Can one of 11 crystals of space group Pnnm reach a band gap of 5.5 eV? A match within 0.2 eV counts. We test candidates one after another with PBE, run in GPAW 26.7.0. Before these calculations, the structures had been relaxed with PBEsol.

For each candidate, the table shows its known mean atomic mass.

```
candidate	mean atomic mass (u)
AlGaCu2O4	35.97
Mg3B2O6	17.32
OsSe2	116.06
RuP2	54.34
CuAgSn2	102.21
TaS2	81.69
CrS2	38.71
RuAs2	83.64
SrCl2	52.84
OsP2	84.06
RuSb2	114.86
```

A rule of thumb guides the next pick. In earlier results for crystals of space group Pnnm, those with a higher mean atomic mass mostly have a smaller band gap.

First up is RuP2, with a band gap of 0.5 eV. Too low. Mg3B2O6 has a lower mean atomic mass, namely 17.32 u, so it comes next. It gives 5.5 eV. Mg3B2O6 meets the target of 5.5 eV, with 5.5 eV. The search took two runs.